**Search over pressure for a prescribed volume per atom of ZrTiSn2O6 (P4mm)**

The question addressed here is which pressure gives ZrTiSn2O6 (P4mm) a volume per atom of 12.96 Å³, with a tolerance of 0.08 Å³. The answer is obtained from PET-MAD-S 1.6 calculations in UPET 0.3.1. Runs can be carried out at 0, 2, 4 and 8 GPa only.

The search begins at 0 GPa, where the result is 13.79 Å³. At this stage the result is too high. It is known that pressure lowers the volume per atom. The search therefore moves to 4 GPa, where the calculated value is 13.22 Å³. The change was in the correct direction but insufficient. Continuing to 8 GPa gives 12.81 Å³. The workflow reports no setting within the tolerance. The target of 12.96 Å³ falls between the results for the adjacent settings 4 GPa and 8 GPa. The smaller deviation occurs at 8 GPa, which gives 12.81 Å³, and a straight-line interpolation between the two results reaches the target at about 6.5 GPa.